Which strain along [001] under uniaxial stress gives GaInAu2O4 (C2/m) the wanted density

The aim is to find the strain along [001] under uniaxial stress at which the density of GaInAu2O4 (C2/m) comes to 10.132 g/cm³, within 0.007 g/cm³, using PBEsol calculations in VASP. Calculations can be carried out only at the following settings: -3, -2, -1 and 0 %.

Starting at 0 %, the result is 10.044 g/cm³. At this stage the value is too low. Given that stretching a crystal usually lowers its density, -2 % is the setting to try next, and it gives 10.135 g/cm³.

Here the result falls within the tolerance, which concludes the search. Between the runs, interpolation puts the point of exactly 10.132 g/cm³ at about -1.93 %.